At which biaxial strain in the (010) plane does the strain normal to the plane of FeNiPdPt (Pmmm) reach -1.437 %, within 0.300 %? Calculations with PBE in VASP answer this. Calculations can be done at -2.4, -1.2, +1.2 and +2.4 % and at no other setting.

Starting at +2.4 %, the result is -2.757 %. It is known that a crystal that is stretched in a plane usually gets thinner across it. With the current value too low, the search continues at +1.2 %, which yields -1.358 %. This is within the tolerance, and the search ends.